# Selecting from crystals that contain nitrogen a crystal with a required effective electron mass

The question in this section is which of 10 crystals that contain nitrogen has an effective electron mass of 1.03 mₑ, to within 0.03 mₑ. The effective electron mass was calculated one candidate at a time with TPSS in VASP 6.6.1. All structures had first been relaxed with r2SCAN, and these relaxed structures were then used for the calculations.

For each of the candidates, the minimum direct gap is known from previous calculations. These values are given below.

```
candidate,structure,minimum direct gap (eV)
NaTaN2,R-3m,1.1
YScIn2N4,I-4m2,1.3
ScGa5N6,P3m1,2.0
ScAlIn2N4,I-4m2,1.2
Hf3Ge3N8,P-6,1.7
Sc2Al3InN6,Cm,2.1
TaAgN2,R-3m,1.2
Zr3Hf3N4O6,Cm,3.1
ZnSiN2,R3m,0.8
ScAl5N6,P3m1,3.1
```

Previous results indicate that, for crystals that contain nitrogen, those with a larger minimum direct gap tend to have a larger effective electron mass as well. I used this to select the candidates. I began with NaTaN2, which gives 0.35 mₑ. As this is too low, a crystal with a larger minimum direct gap was needed, and Zr3Hf3N4O6, at 3.1 eV, gives 1.06 mₑ. Since this is within the tolerance, the search ended here with the crystal that was being looked for, having needed two runs.